Goal: find the share of Sn replaced by In that brings the lattice parameter a of LuPtSn (P-62m) to 7.56 Å within 0.01 Å, using PET-OMAD-S calculations in UPET 0.3.1. Only the following settings can be run: 0, 33.3, 66.7 and 100 %.

My first setting was 33.3 %, which gives 7.43 Å. This is below the target, but one run alone does not show the trend. The second run, at 0 %, gives 7.37 Å. That step went the wrong way, so I switched to 100 % on the other side. It gives 7.56 Å. This is close enough to the target of 7.56 Å, and the search ends after three runs.